This search targets a density of 7.381 g/cm³ (within 0.020 g/cm³) for Ni2SiGe (P2_1/m) by varying the pressure. All runs use PET-OMAD-S in UPET 0.3.1. The settings available to me were 0, 2.5, 5 and 7.5 GPa, and I have no results in between.

A first calculation at 0 GPa results in 7.260 g/cm³. At this point my result was too low. It is known that pressure raises the density, so the next setting I chose was 5 GPa, and it yielded 7.477 g/cm³. From a linear estimate based on the last two runs, I expect the target near 2.8 GPa. I run the closest available setting, 2.5 GPa, and obtain 7.371 g/cm³. This matches the target of 7.381 g/cm³ within the tolerance, so I stopped the search after three runs.